Calculations with PBEsol in VASP 6.6.1, performed for one candidate at a time, were used to find which of 12 films that contain phosphorus has an ionisation energy of 5.06 eV, within 0.03 eV. As a starting point, the following table gives the mean nearest-neighbour distance of each candidate from earlier calculations.

```
candidate,crystal structure,film,mean nearest-neighbour distance (Å)
BPC2(110),–,"11 Å, B at the surface",1.6459
GaInAsP(010),Pm,14.2 Å,2.4183
AlGa5P6(010),Cm,5.8 Å,2.3350
In3SbAsP(010),Imm2,8.7 Å,2.6164
In3AsP2(11-20),P3m1,8.4 Å,2.5403
Al4GaSb4P(11-20),R3m,6.4 Å,2.5670
GaIn4As4P(11-20),R3m,4.2 Å,2.5044
In3SbPN(11-20),P3m1,4.0 Å,2.3300
Ga5As3P2(010),Cm,7.9 Å,2.3738
In2SbP(11-20),R3m,6.6 Å,2.6092
AlGa3AsP3(11-20),R3m,7.8 Å,2.3454
AlIn3P4(11-20),P3m1,4.1 Å,2.4149
```

Among films that contain phosphorus, a larger mean nearest-neighbour distance has mostly gone with a lower ionisation energy in earlier results. The search was guided by this relation.

For Ga5As3P2(010), the first candidate, the calculated ionisation energy is 5.11 eV. Being too high, the value calls for a larger mean nearest-neighbour distance. For GaInAsP(010), with 2.4183 Å, the result is 5.03 eV. The target is reached for GaInAsP(010), at 5.03 eV, after two runs in total.